At what pressure does the lattice parameter c of AlCuPt (Imma) come to 6.5393 Å? A result within 0.0040 Å is accepted, and each run is made with r2SCAN in VASP. The settings at which a calculation may be performed are restricted to 0, 2.5, 5 and 10 GPa.

The first run, at 10 GPa, gives 6.4772 Å. It is known that pressure usually shortens the lattice parameters. With the current value too low, the setting is therefore moved to 5 GPa, and 6.5171 Å is obtained.

The linear estimate from the last two runs is about 2.2 GPa. Since 2.5 GPa is the nearest available setting, it is chosen, and it gives 6.5388 Å. The required value, 6.5393 Å, is reproduced within the tolerance, and the search is concluded.